Target: a density of 4.25 g/cm³ for LiZnP (half-Heusler), tolerance 0.03 g/cm³. Variable: pressure. Calculations: PBEsol in CP2K. Calculations can be carried out for 0, 4, 8 and 12 GPa only, and at no other setting.

Run 1 at 8 GPa: 4.09 g/cm³.

Value so far: too low. Known behaviour: pressure raises the density. Next setting: 12 GPa, result 4.24 g/cm³.

This is within tolerance of the target, and the search ends.